Here the target is a volume per atom of 10.329 Å³, within 0.400 Å³. There are 10 crystals that contain carbon to choose from. We work through them one at a time with PBEsol in VASP.

The known values of mean atomic mass for the candidates are as follows.

| candidate | mean atomic mass (u) |
|---|---|
| ZrSi3Ge3C (Pmm2) | 50.67 |
| ZrVC2 (R-3m) | 41.55 |
| Ti3CN (R-3) | 33.92 |
| Ge2SnPb2C (I-4m2) | 115.06 |
| GePb2C (Pm) | 124.76 |
| SrHfB4C4 (P4/m) | 35.74 |
| ZrHf2C2N (C2/m) | 81.04 |
| VAlC2 (P3m1) | 25.49 |
| HfTiAl4C5 (R3m) | 35.85 |
| Si4GeSnC2 (Pm) | 40.96 |

In crystals that contain carbon, mean atomic mass and volume per atom mostly move together. Those with a higher mean atomic mass tend to have a larger volume per atom. We choose with this in mind. Start with GePb2C. The calculated volume per atom is 21.676 Å³. This is above the target. Next comes ZrSi3Ge3C, whose mean atomic mass is lower: 50.67 u. It gives 19.354 Å³. The result is above the target. We move to VAlC2, with a lower mean atomic mass of 25.49 u. Its result is 10.453 Å³. The search ends here. This crystal is the one.